Among 11 crystals that contain aluminium, one with a mean nearest-neighbour distance of 2.51 Å, to within 0.03 Å, is sought. Each candidate is calculated in turn with AM05 in VASP 6.6.1.

The table lists the known mean atomic mass of every candidate.

| candidate | structure | mean atomic mass (u) |
|---|---|---|
| AlFe3C | Pm-3m | 41 |
| AlCu2 | Cmcm | 51 |
| Al3AsP2 | P3m1 | 36 |
| LuYAl2O6 | I-42m | 41 |
| AlCu2W | P4/mmm | 84 |
| TiAl | P4/mmm | 37 |
| Al2PN | P3m1 | 25 |
| AlInB2O6 | R-3 | 26 |
| AlIr3 | Cu3Au type | 151 |
| Al3Ag | Cmmm | 47 |
| Al3GaSb2As2 | R3m | 68 |

Among crystals that contain aluminium, a higher mean atomic mass has mostly gone with a larger mean nearest-neighbour distance in earlier results. The search uses this to pick the next candidate.

AlFe3C comes first and gives a mean nearest-neighbour distance of 2.00 Å.

The target lies above this value, so AlCu2W, at a higher mean atomic mass of 84 u, is calculated next: 2.55 Å.

A linear estimate from the last two results gives a mean atomic mass of about 81 u. Of the remaining candidates, Al3GaSb2As2 (68 u) is closest. It yields 2.52 Å.

The search ends with this crystal, which meets the target of 2.51 Å after three runs.